Our goal here is a volume per atom of 19.3 Å³ for InPtRuSb (Cm), within 0.1 Å³. We vary the biaxial strain in the (001) plane and calculate each setting with r2SCAN in VASP 6.6.1. Here the calculations cover -1.2, 0, +1.2 and +2.4 % and no other settings.

We begin with +1.2 %, which gives 19.6 Å³. Right now we are too high. Here the physics helps: stretching a crystal usually gives it more volume. That points us to 0 %, which gives 19.3 Å³. Close enough: the result sits within the tolerance, so the search ends here.